The search covers 12 crystals of space group I-4. Target: a minimum direct gap of 1.5 eV, within 0.2 eV. Each run is one SCAN calculation in GPAW 26.7.0 for one candidate. These calculations start from structures relaxed with PBEsol. Known in advance: the mean atomic mass of each candidate. Here it is:

```
candidate,mean atomic mass (u)
GaPO4,27.4
BPO4,17.6
HgAl2Se4,81.5
Ga2HgS4,66.9
Ga2CuAgSe4,78.3
ZrSi2GeO8,29.0
Al2HgTe4,109.3
Al2CuAgSe4,67.7
TaZn2BAs4,77.8
AlPO4,20.3
ZnGa2Se4,74.4
Al2HgS4,54.7
```

In crystals of space group I-4, mean atomic mass and minimum direct gap mostly move in opposite directions: a higher mean atomic mass goes with a smaller minimum direct gap. Earlier results show this, and we use it here.

1. We calculate BPO4 first. It gives 8.3 eV.
2. Since the result is too high, we choose a crystal with a higher mean atomic mass. This is Al2HgTe4, at 109.3 u. Its result is 1.4 eV.

So the search ends with this crystal, close enough to 1.5 eV.